Volume per atom of KYSn2O6 (Amm2) as a function of pressure

Target: a volume per atom of 12.75 Å³ for KYSn2O6 (Amm2), within 0.03 Å³. Variable: pressure. Method: PBEsol in GPAW. Only the following settings are available: 0, 2.5, 5 and 7.5 GPa.

The search begins at 0 GPa, with a result of 13.17 Å³.

Because pressure lowers the volume per atom and the current value is too high, the next setting to try is 5 GPa. This yields 12.74 Å³.

The tolerance is met. The search stops here.